Which of the crystals with the zinc-blende structure had the wanted lattice parameter a

To find which of 11 crystals with the zinc-blende structure reached a lattice parameter a of 5.890 Å, within 0.060 Å, candidates were calculated singly with PBEsol in VASP 6.6.1. The mean atomic mass was already known for every candidate, as the table below lists.

| candidate | mean atomic mass (u) |
|---|---|
| CdSe | 95.69 |
| InSb | 118.29 |
| ZrAs | 83.07 |
| GaSb | 95.74 |
| AgCl | 71.66 |
| PtSb | 158.42 |
| MgS | 28.18 |
| AlSb | 74.37 |
| MoN | 54.98 |
| TiC | 29.94 |
| BAs | 42.87 |

Previous calculations on crystals with the zinc-blende structure had shown a tendency for the lattice parameter a to be larger when the mean atomic mass was higher. That tendency guided which candidate came next.

The first candidate was InSb, with a lattice parameter a of 6.521 Å.

Too high, and the search moved to a lower mean atomic mass, choosing ZrAs (83.07 u), which gave 5.993 Å.

According to a linear estimate, the target corresponded to a mean atomic mass of about 76.20 u. The best match left was AlSb, at 74.37 u, giving 6.168 Å.

The result for AlSb moved away from the target, against the rule of thumb, so the mean atomic mass was not all that counted. The search went on. With the result too high, the next pick was MoN, whose mean atomic mass was lower at 54.98 u. It gave 4.605 Å.

Fitting a straight line to the two latest results gave a mean atomic mass of about 70.92 u. The nearest remaining candidate, AgCl with 71.66 u, yielded 5.883 Å.

This was the crystal in question, since its value lay within the tolerance of the target.